# Matching a wanted minimum direct gap across crystals that contain selenium

Among 10 crystals that contain selenium, we look for one with a minimum direct gap of 1.47 eV, to within 0.07 eV. Candidates are calculated one after another with PBEsol in the unnamed plane-wave code.

Table: formation energy for each candidate, taken from earlier calculations.

```
candidate,structure,formation energy (eV/atom)
Cd2TeSe,R3m,-0.458
Mg5ZnSe6,P4/mmm,-1.113
AgBSe2,I-42d,-0.062
Mg5TeSe4,I-4m2,-1.126
Zn3HgSe2S2,P3m1,-0.582
Pb8Te4SeS3,R-3m,-0.450
Mg2SeS,I-42d,-1.314
Pb3SeS2,Immm,-0.550
Cd4Pb2SeS5,P3m1,-0.505
Zn5Te4Se,R3m,-0.438
```

Guide for the search: in earlier results for crystals that contain selenium, a higher formation energy mostly came with a smaller minimum direct gap.

We start with Zn5Te4Se and obtain 0.68 eV. This is too low, so the next candidate has a lower formation energy: Zn3HgSe2S2, at -0.582 eV/atom. It gives 0.71 eV. The value falls short of the target. A crystal with a lower formation energy is next, Mg5ZnSe6 with -1.113 eV/atom, and it gives 0.94 eV. The result is too low. With a lower formation energy of -1.314 eV/atom, Mg2SeS is next and gives 2.82 eV. A straight line through the last two points reaches the target at a formation energy near -1.170 eV/atom. Closest among the rest is Mg5TeSe4, with -1.126 eV/atom, giving 1.98 eV. Outcome of the search: no crystal found. The guiding rule, applied to the data collected, narrows the formation energy of the wanted crystal to the range from -1.126 eV/atom to -1.113 eV/atom. No candidate left untried has a formation energy inside it. Closest so far: Mg5TeSe4, at 1.98 eV.